Which of these 10 crystals of space group C2 has a minimum direct gap of 4.240 eV, give or take 0.100 eV? We work through them one by one with r2SCAN runs in VASP.

Below is the volume per atom per candidate, as found in earlier calculations.

```
candidate	volume per atom (Å³)
HfSi3Ge2N8	10.9
ScGa2In3N6	11.5
Ga5As2P3	21.2
TiGe2O6	15.1
Lu3Y3Ta2O14	13.1
Zn2Sn2As3P	24.6
B5As2P3	12.4
LuInSi2O7	12.3
Al5As2P3	21.4
In5As2P3	26.8
```

In earlier results for crystals of space group C2, those with a larger volume per atom mostly showed a smaller minimum direct gap. So we lean on the volume per atom when choosing.

1. The first run is In5As2P3, giving 0.644 eV.
2. That falls short. Trying a smaller volume per atom with LuInSi2O7 (12.3 Å³) gives 4.197 eV.

This one fits 4.240 eV within the tolerance, so the search ends here after two runs.